The mean nearest-neighbour distance of ZrAg (P4/nmm) was calculated with LAMMPS at the MEAM level for several values of the pressure, until a value of 2.92 Å was reached within 0.01 Å. Only the settings 0, 3, 6, 9 and 12 GPa could be sampled in the calculations.

A value of 2.88 Å resulted from the initial run at 3 GPa.

The value obtained so far was too low. Since pressure usually brings the atoms closer together, the search moved to 0 GPa, which gave 2.91 Å.

This result agrees with the target within the tolerance, so that no further runs were required.